**Screening crystals that contain gold by elastic constant C13**

Search over 13 crystals that contain gold for an elastic constant C13 of 105.0 GPa, within 4.0 GPa. One PBEsol calculation per candidate, run in GPAW 26.7.0. Earlier calculations give the formation energy of each candidate:

| candidate | structure | formation energy (eV/atom) |
|---|---|---|
| NaAuSe | P6_3/mmc | -0.527 |
| InAu2 | I4/mmm | -0.177 |
| InCd2AuSe4 | I-42m | -0.409 |
| AlGaAu | P4mm | -0.196 |
| InCu2Au | P-3m1 | 0.118 |
| NaAuTe | P6_3/mmc | -0.497 |
| GaAuHg2Te4 | I-4 | -0.182 |
| InAuSn2 | P4/mmm | -0.071 |
| In3AuP2Te2 | P-4m2 | -0.179 |
| AuSn | P4/mmm | -0.070 |
| In3AuSb2Te2 | P-4m2 | -0.129 |
| Ba2AuPtAs2 | P-6m2 | -0.941 |
| AgAuI2 | R3m | -0.190 |

Among crystals that contain gold, a higher formation energy has mostly gone with a higher elastic constant C13 in earlier results. The search uses this to pick candidates.

The first candidate is In3AuSb2Te2. Its elastic constant C13 comes out as 39.6 GPa. Too low, so a crystal with a higher formation energy is next: InCu2Au (formation energy 0.118 eV/atom). It gives 105.5 GPa. This crystal is the one that was looked for, and the search ends.